This section identifies which of 10 crystals of space group P4/mmm that contain sulfur has a density of 5.910 g/cm³, within 0.100 g/cm³. The density is calculated for one candidate at a time with PBEsol in VASP. For each candidate, the mean atomic mass is available in advance:

| candidate | mean atomic mass (u) |
|---|---|
| LuPb2AsS6 | 85.7 |
| Mg3ZnSe2S2 | 45.0 |
| ZrHfS4 | 66.3 |
| CdSnPb2S4 | 96.7 |
| YTi2S4I | 55.0 |
| BaCaW2S6 | 73.7 |
| Pb2SeS | 131.4 |
| CaSnSO2 | 44.6 |
| GaCuS2 | 49.3 |
| Zn4Sb2S | 76.7 |

Earlier calculations on crystals of space group P4/mmm that contain sulfur indicate that mean atomic mass and density mostly rise together: a higher mean atomic mass usually accompanies a higher density. The candidates are chosen accordingly. The first candidate is Mg3ZnSe2S2, with a density of 4.068 g/cm³. A result below the target calls for a crystal with a higher mean atomic mass. The next candidate, LuPb2AsS6 (85.7 u), gives 5.959 g/cm³. With its result inside the tolerance, this crystal is the one sought, and no further candidates are examined.